Let's search 13 crystals that contain bismuth for one whose volume per atom comes to 13.12 Å³, within 0.70 Å³, calculating one candidate at a time with vdW-DF-C09 in SIESTA. What we have to start with is the mean atomic mass of each one:

| candidate | mean atomic mass (u) |
|---|---|
| Li3Bi (P6_3/mmc) | 57.4 |
| In3Ni8Bi (P-6m2) | 85.2 |
| Bi4SeS3Cl4 (Pm) | 96.1 |
| Bi2Sb2Te3Se3 (Cm) | 128.1 |
| BiSe (rock salt) | 144.0 |
| ScFeBi2O6 (R-3) | 61.5 |
| ScBiO3 (R3c) | 60.4 |
| NaBiSe2 (R-3m) | 97.5 |
| TlBiSe2 (R-3m) | 142.8 |
| Ba2TaBiO6 (R-3) | 76.1 |
| GeBiSbSe4 (I-4m2) | 102.8 |
| GeBiSbSe4 (R3m) | 102.8 |
| CsBiSe2 (R-3m) | 125.0 |

So for crystals that contain bismuth, earlier results say the mean atomic mass and the volume per atom mostly rise together. A higher mean atomic mass tends to mean a larger volume per atom, and we pick on that basis.

First up is Ba2TaBiO6, at 15.67 Å³.

That is too high, so a crystal with a lower mean atomic mass comes next: ScFeBi2O6, with a mean atomic mass of 61.5 u. It gives 12.85 Å³.

So the search is over, since this crystal is the one being looked for.